Looking for the pressure that gives Hf3Nb2C5 (R-3m) a volume per atom of 11.74 Å³ (within 0.02 Å³). Using r2SCAN in the unnamed plane-wave code. We can compute at 0, 2.5, 5 and 10 GPa and at no other settings.

Initial setting 0 GPa. Got 11.95 Å³. 5 GPa is next, because pressure lowers the volume per atom and the value so far is too high. It gives 11.74 Å³. Result at 5 GPa is 11.74 Å³. That meets 11.74 Å³. Stopping here.